### Identifying a crystal with a given transverse speed of sound among crystals that contain scandium

To determine which of 11 crystals that contain scandium has a transverse speed of sound of 2.154 km/s (tolerance 0.100 km/s), successive PET-OMat-S calculations were performed in UPET, one candidate at a time. Earlier calculations provide the mean nearest-neighbour distance of each candidate. These are collected in the following table.

```
candidate,mean nearest-neighbour distance (Å)
ScAl2GaN4 (Pm),1.93
ScGa2InB4N8 (C2),1.72
Sc5Al3N8 (C2/m),2.15
ScTaSn2 (Pmn2_1),2.84
ScIn3 (Cu3Au type),3.22
Sc3GeSn (Pm-3m),2.72
ScAl3GaInN6 (Cm),1.94
ScAl2Ga2N5 (C2/m),2.06
ScTl3C3 (P6_3/mmc),2.36
Sc2TiNbAg4 (Pmm2),2.89
Sc3AlC (Pm-3m),2.44
```

Earlier data for crystals that contain scandium suggest that the mean nearest-neighbour distance and the transverse speed of sound vary in opposite directions: where the mean nearest-neighbour distance is larger, the transverse speed of sound is mostly lower. The choice of candidates followed this pattern.

The search started with Sc5Al3N8, yielding 5.800 km/s. The result lies above the target. The next candidate, ScIn3, has a larger mean nearest-neighbour distance (3.22 Å) and gave 1.605 km/s. Since the value was too low, Sc2TiNbAg4 was calculated next, its mean nearest-neighbour distance of 2.89 Å being smaller. The result was 2.096 km/s. As the value lies within the tolerance, this is the crystal sought, found after three runs.